## Adjustment of biaxial strain in the (010) plane to reach a specified mean nearest-neighbour distance for TiFe3Co2 (Cmmm)

This search addresses the biaxial strain in the (010) plane at which TiFe3Co2 (Cmmm) attains a mean nearest-neighbour distance of 2.4296 Å (tolerance 0.0050 Å), using UPET at the PET-OMat-S level. Runs could be performed at -3, -2, -1 and 0 % only.

A value of 2.4664 Å results from the initial calculation at 0 %. Because stretching a crystal usually moves its atoms apart and the current value was too high, -2 % was chosen for the next run, giving 2.4391 Å.

From a straight line through the two most recent results, the target is expected at about -2.7 %. At -3 %, the nearest available setting, 2.4143 Å is obtained. No setting meets the tolerance. The neighbouring settings -3 % and -2 % give results either side of the target of 2.4296 Å, but neither lies close enough. The nearer is -2 %, with 2.4391 Å, and a straight line between the two results reaches 2.4296 Å at about -2.4 %.